At what biaxial strain in the (010) plane does the mean nearest-neighbour distance of TaGaO4 (Cmc2_1) come to 1.9000 Å (within 0.0006 Å)? To find out, we ran PET-OMat-S calculations in UPET 0.3.1. The available settings are -2, -1, 0, +1 and +2 %, and no others can be run.

At 0 %, the first calculation gives 1.9045 Å. Running -1 % next gives 1.9013 Å. The choice of side comes from the fact that stretching a crystal usually moves its atoms apart, and the value before it was too high.

Right direction, but still short of the target. We continue to -2 % and get 1.8984 Å. This search finishes without a setting inside the tolerance. The closest result is 1.9013 Å, from -1 %. The target of 1.9000 Å falls between the results of the neighbouring settings -2 % and -1 %, and a straight-line estimate places it near -1.4 %.